For GaInO3 (R3c), we searched for the biaxial strain in the (11-20) plane at which the strain normal to the plane equals 1.3 % to within 0.1 %, using PBEsol as implemented in VASP. Only the settings -1.6, -0.8, +0.8 and +1.6 % are accessible in these calculations.

The search begins at +0.8 %, with a result of −0.6 %.

Our value is too low. We know that a crystal that is stretched in a plane usually gets thinner across it, so the next setting to try is −0.8 %, and it yields 0.6 %.

A straight line through the last two runs reaches the target at about −1.73 %. The nearest available setting is −1.6 %, which gives 1.3 %.

This value is close enough to the target of 1.3 %, and no further runs are needed.

For reference, every run discussed so far is collected in the following table in the order it was made.

| strain (%) | normal strain (%) |
|---|---|
| 0.8 | −0.6 |
| −0.8 | 0.6 |
| −1.6 | 1.3 |